This section asks what biaxial strain in the (100) plane brings the mean nearest-neighbour distance of Ti3NbO8 (Pmm2) to 1.916 Å. A tolerance of 0.002 Å applies, and the calculations use MACE-MPA-0 in MACE. Calculations are available only at 0, +1.5, +3 and +4.5 %.

At 0 %, the first calculation gives 1.891 Å. So far the value is too low. The relevant fact is that stretching a crystal usually moves its atoms apart. Accordingly, +3 % is tried next. Its result is 1.915 Å. This result is within the tolerance. No further run is needed.